At which strain along [010] under uniaxial stress does the volume per atom of CoNi3Si8 (C2/m) reach 12.77 Å³, within 0.01 Å³? To answer this, we ran PET-MAD-S 1.6 calculations in UPET. We only have calculations at -0.5, 0, +0.5 and +1 %, so those are the settings to choose from.

The search begins at 0 %, with a result of 12.73 Å³. So far the result is too low. We know that stretching a crystal usually gives it more volume, so the search moves to +1 %. That run gives 12.80 Å³. A straight line through the last two runs reaches the target at about +0.57 %. The nearest available setting is +0.5 %, which gives 12.77 Å³. That is within the tolerance, so the search stops here.